The question is simple: for which biaxial strain in the (010) plane does the mean nearest-neighbour distance of HfTiSi4 (Amm2) come to 2.523 Å, within a margin of 0.001 Å? Calculations with PET-OMAD-S in UPET supply the answer. Only certain settings are open to the calculations here, namely -1.5, -1, -0.5 and 0 %.

We begin at -1.5 %, which yields 2.514 Å. Because stretching a crystal usually moves its atoms apart, a value that is too low points towards -1 %. Running that setting yields 2.517 Å.

The linear estimate from the two latest runs is about 0.00 %. Running at 0 %, the nearest possible setting, gives 2.523 Å. This falls within the tolerance of the target, and the search ends after three runs.